### Which pressure gives CdHgTeSe (R3m) the wanted density

Runs with PBE in the unnamed code were used to locate the pressure at which the density of CdHgTeSe (R3m) equals 6.93 g/cm³ to within 0.02 g/cm³. The set of possible settings is fixed: 0, 1, 2 and 3 GPa.

Starting at 1 GPa, the result is 6.65 g/cm³. So far the value is too low. The next setting follows from the fact that pressure raises the density, which points to 2 GPa. Its result is 6.79 g/cm³. A linear estimate from the last two points puts the target near 3.0 GPa. The closest setting that can be run is 3 GPa, and it gives 6.93 g/cm³. That meets the target within the tolerance, and the search ends there.